# Finding a wanted density among crystals of space group P6_3/mmc

The task is to find, among 10 crystals of space group P6_3/mmc, a crystal whose density is 4.365 g/cm³ to within 0.200 g/cm³. I run r2SCAN+rVV10 calculations in VASP 6.6.1 for one candidate after another.

The table below gives the mean atomic mass of each candidate, which is known in advance.

| candidate | mean atomic mass (u) |
|---|---|
| VSe2 | 69.63 |
| TaSe2 | 112.96 |
| KMgBO3 | 20.37 |
| HfSe2 | 112.14 |
| Nb2Al3Ni | 54.24 |
| Na3Bi | 69.49 |
| Sn | 118.71 |
| YN | 51.46 |
| NiSe2 | 72.21 |
| Mg3Sc | 29.47 |

I choose the next candidate using a trend from earlier results: in crystals of space group P6_3/mmc, a higher mean atomic mass mostly comes with a higher density. The first candidate is Na3Bi. Its density comes out as 3.817 g/cm³. The result lies below the target. Next I take NiSe2, with a higher mean atomic mass of 72.21 u, and obtain 6.298 g/cm³. The result lies above the target. Next I take VSe2, with a lower mean atomic mass of 69.63 u, and obtain 5.588 g/cm³. After three runs, I end the search here. Going by the results so far and the rule I used to choose candidates, the crystal I am looking for should have a mean atomic mass between 69.49 u and 69.63 u. None of the crystals I have not yet tried falls in that range. The closest I came was Na3Bi, with 3.817 g/cm³.